This section determines the pressure that gives Cu2SeS (P3m1) a volume per atom of 18.785 Å³, within 0.200 Å³, from PBE calculations in Quantum ESPRESSO 7.5. The available settings are limited to 0, 5, 10, 15 and 20 GPa.

At 10 GPa, the first calculation yields 16.761 Å³.

We know that pressure lowers the volume per atom. As the present value is too low, the search continues with 5 GPa and obtains 17.563 Å³.

A straight line through the last two runs reaches the target at about -2.6 GPa. The nearest available setting is 0 GPa, which gives 18.652 Å³.

This value is within the tolerance, which ends the search.

The table below lists all runs described above in the order in which we performed them.

```
pressure (GPa),volume per atom (Å³)
10,16.761
5,17.563
0,18.652
```